Screening of crystals of space group I-4 for a wanted minimum direct gap

Among 11 crystals of space group I-4, one with a minimum direct gap of 5.054 eV, within 0.200 eV, is sought. The minimum direct gap is calculated for one candidate after another with PBEsol in Quantum ESPRESSO 7.5.

The table below lists the mean nearest-neighbour distance of the candidates as known from earlier calculations.

```
candidate   mean nearest-neighbour distance (Å)
AlInCu2Te4                                 2.60
LiPbBO4                                    1.63
AlGa4Sb5                                   2.64
GaPO4                                      1.59
GeSnS4                                     2.26
BeMoO4                                     1.64
AlInCu2S4                                  2.30
MgIn2GeN4                                  1.97
ZrHfTi2O8                                  1.89
AlInCu2Se4                                 2.42
BaW2PbO8                                   1.94
```

Among crystals of space group I-4, a smaller minimum direct gap is mostly seen where the mean nearest-neighbour distance is larger, according to earlier results. This guides the selection.

The first candidate is AlInCu2S4, for which a minimum direct gap of 0.773 eV is obtained. As the value is too low, GaPO4 is calculated next, its mean nearest-neighbour distance being smaller at 1.59 Å. The result is 5.081 eV. This crystal is therefore the one sought, and the search is ended.